## A crystal with a chosen elastic constant C12 among crystals that contain silicon

Target: an elastic constant C12 of 109.5 GPa, within 6.0 GPa. The candidates are 14 crystals that contain silicon. Their elastic constant C12 is calculated one by one with PET-OMat-S in UPET 0.3.1. Earlier calculations give the formation energy of each candidate. The table lists them.

| candidate | structure | formation energy (eV/atom) |
|---|---|---|
| Co4PtRuSi6 | I-42m | −0.31 |
| Si3Sb4 | P-43m | 0.21 |
| Si3N4 | P6_3/m | −1.16 |
| TiSiC2 | P-4m2 | −0.04 |
| LiFe3Co3Si4 | R3m | −0.38 |
| Co3PdSi3Ge | R3 | −0.41 |
| CaCoNiSi2 | I-4m2 | −0.62 |
| SiGe2Pb | P3m1 | 0.25 |
| Si11C | R3 | 0.09 |
| Ni2IrRuSi8 | P4/mmm | −0.39 |
| SiGe5N8 | F-43m | −0.12 |
| SiBi7 | Pm-3m | 0.23 |
| Zr3W2Si3 | P6_3/mcm | −0.63 |
| RuMoSi | half-Heusler | −0.22 |

Among crystals that contain silicon, a higher formation energy mostly goes with a lower elastic constant C12. Earlier results show this. The choice of candidate follows from it. The search starts with RuMoSi. The result is 178.6 GPa. The result is above the target. So a crystal with a higher formation energy comes next: SiBi7, at 0.23 eV/atom. It yields 2.2 GPa. The last two results suggest, on a straight line, a formation energy of about −0.04 eV/atom. The nearest candidate still open is TiSiC2 (−0.04 eV/atom). Its result is 50.2 GPa. That is too low. The next candidate has a lower formation energy. It is SiGe5N8, with a formation energy of −0.12 eV/atom. It gives 141.7 GPa. After four runs, the search stops. The wanted crystal should have a formation energy from −0.12 eV/atom to −0.04 eV/atom. That follows from the results and the rule used so far. No candidate left to try lies in this interval. The closest result is that of SiGe5N8, with 141.7 GPa.